Tuning the minimum direct gap of Mg2ZnCl6 (C2/m) by biaxial strain in the (001) plane

Using FLEUR MaX-R8.1 with LDA (VWN), runs at several values of the biaxial strain in the (001) plane are made until the minimum direct gap of Mg2ZnCl6 (C2/m) is within 0.03 eV of 4.35 eV. All calculations start from structures that had already been relaxed with PBE+D3(BJ). Runs are available only at the following settings: -2, -1, 0, +1 and +2 %.

A first run at 0 % yields 4.47 eV. The value is above the target, and a single run cannot tell the direction. A second run at +2 % gives 4.21 eV. Drawing a straight line through the last two results puts the target near +0.9 %. The closest setting on offer is +1 %, and it gives 4.34 eV. That is within the tolerance, so the search ends here.